Here the share of Rb replaced by K is varied until the lattice parameter a of Rb3Bi (Fm-3m) comes to 8.8251 Å, allowing 0.0200 Å either way. Each run is a PET-MAD-S 1.6 calculation in UPET. Of all the settings one might want, only 0, 33.3, 66.7 and 100 % can actually be computed.

A first run at 0 % comes out at 8.9580 Å.

The first run used a setting at one end of the range, and its value came out too high. That leaves only the settings on one side, so the next run uses 33.3 %. It gives 8.8136 Å.

That is within tolerance of the target, so the search stops here.

Between the runs, an interpolation gives about 30.6 % as the setting for exactly 8.8251 Å.